The task is to determine the share of Pb replaced by Ge that brings the bulk modulus of PbSe (rock salt) to 49.0 GPa, allowing a deviation of 0.7 GPa. Each run is a PBE calculation in GPAW 26.7.0. Consider only 0, 25, 50, 75 and 100 %, since runs at any other setting are not possible here.

Start with 100 %. The result is 60.6 GPa. At the outermost setting the value is too high. The remaining candidates all lie on one side, and the next is 50 %. This run gives 52.3 GPa. A linear estimate based on the last two runs gives about 30 %. At 25 %, the nearest available setting, the result is 49.2 GPa. The result is within the tolerance of the target value, so no further run is needed. The search took three runs.

For reference, every run is collected in the following table, in order of execution.

```
share replaced (%)  bulk modulus (GPa)
100                               60.6
50                                52.3
25                                49.2
```